**Screening crystals that contain cobalt for a chosen density**

Target: a density of 7.036 g/cm³ (tolerance 0.300 g/cm³) among 12 crystals that contain cobalt. I run LDA in SIESTA on one candidate after another. For all candidates the mean atomic mass is known beforehand, as listed here:

| candidate | mean atomic mass (u) |
|---|---|
| CoPt3Si3Ge (Pm) | 100.1 |
| FeCoNiPt (Pmmm) | 92.1 |
| CoPtSi2 (P2_1) | 77.5 |
| Al4Co2PtRu (Cmmm) | 65.2 |
| FeCoNi2B4 (Pm) | 34.4 |
| Al2Co (P4/mmm) | 37.6 |
| LiAlCo4Se8 (F-43m) | 64.4 |
| Fe3Co2Ni2W (Cmm2) | 73.3 |
| Co3RuSi8 (Pmmm) | 41.9 |
| Ti2CoCu (P2_1/m) | 54.6 |
| Al2CoAg (P4/mmm) | 55.2 |
| CoNi2Cu3Sn2 (Pm) | 75.5 |

Among crystals that contain cobalt, a higher mean atomic mass has mostly gone with a higher density in earlier results, so I let the mean atomic mass guide my choice.

First candidate: Fe3Co2Ni2W. Its density comes out as 11.368 g/cm³. Too high, so next a crystal with a lower mean atomic mass: Co3RuSi8, at 41.9 u. It gives 5.389 g/cm³. Taking the last two results as a straight line, the target lies at a mean atomic mass near 50.5 u, so I calculate Ti2CoCu (54.6 u) next: 6.965 g/cm³. It matches 7.036 g/cm³ within the tolerance, so this is the crystal I wanted.